# Which of the crystals of space group R3m has the wanted volume per atom

Among 9 crystals of space group R3m, one with a volume per atom of 18.735 Å³, within 0.700 Å³, is wanted. Calculations with LDA in CP2K 2026.2 treat one candidate at a time.

We know the mean atomic mass of all candidates beforehand. It is given in the table.

```
candidate  mean atomic mass (u)
ZnCoAsBr                   69.8
KTiPI                      61.2
InTe                      121.2
InTlS3                     83.1
ScAlSb2O6                  41.1
Ga3In2Sb5                 104.8
SiSn2C2                    57.9
SnBiSbSe4                 109.3
Sc3AlInN5                  34.7
```

Earlier results for crystals of space group R3m show that those with a higher mean atomic mass mostly have a larger volume per atom. This trend guides the choice of the next candidate. The search starts with InTlS3. The result is 21.504 Å³. This is too high, so a crystal with a lower mean atomic mass comes next. It is ZnCoAsBr, with a mean atomic mass of 69.8 u, and it gives 19.189 Å³. The result falls within the tolerance around the target. This crystal is therefore the one looked for, found after two runs.